I want the biaxial strain in the (10-10) plane that brings the basal-plane lattice thermal conductivity at 300 K of CuScO2 (R-3m) to 20.70 W/(m K), within 0.30 W/(m K), and I find it through PET-MAD-S 1.6 calculations in UPET. The workflow only runs at a fixed set of settings, so I can choose among 0, +1, +2 and +3 % and no other values.

Starting at +2 %, I get 16.11 W/(m K). The value is below the target. With a single run I cannot tell which direction raises it, so I try +1 % next and get 18.08 W/(m K). Drawing a straight line through the last two points, I expect the target at about −0.3 %. The run at 0 %, the nearest setting, gives 20.56 W/(m K). The search is complete after three runs, as the result falls within the tolerance.